**Finding a target mean nearest-neighbour distance among crystals that contain cobalt**

Among 13 crystals that contain cobalt, one with a mean nearest-neighbour distance of 2.357 Å, within 0.010 Å, is sought. Calculations use LDA in SIESTA, for one candidate at a time.

The table below gives the known mean atomic mass of each candidate.

| candidate | structure | mean atomic mass (u) |
|---|---|---|
| CoAu2Sn | P4mm | 143 |
| Co2PtRuSi8 | P4/mmm | 53 |
| Al4CoAgRu2 | R-3m | 60 |
| CoSiGe | P4/nmm | 53 |
| NbCo2Mo | Cmmm | 77 |
| Co2Ni2IrSi10 | R3m | 47 |
| CoSi2 | I4/mmm | 38 |
| Co2PdPtSi4 | Pm | 66 |
| CoW | CsCl type | 121 |
| CoPdO2 | R-3m | 49 |
| CoPtSiGe | Pmn2_1 | 89 |
| CoIrSi2 | Pmn2_1 | 77 |
| CoNiSiGe | Pmm2 | 55 |

In earlier results for crystals that contain cobalt, the mean atomic mass and the mean nearest-neighbour distance mostly rise together. A higher mean atomic mass thus points to a larger mean nearest-neighbour distance. This guides the choice.

1. The search begins with CoAu2Sn, which gives a mean nearest-neighbour distance of 2.695 Å.
2. This is too high. So a crystal with a lower mean atomic mass is next: CoPtSiGe, with a mean atomic mass of 89 u. It gives 2.362 Å.

With 2.362 Å, CoPtSiGe meets the target. The search ends after two runs.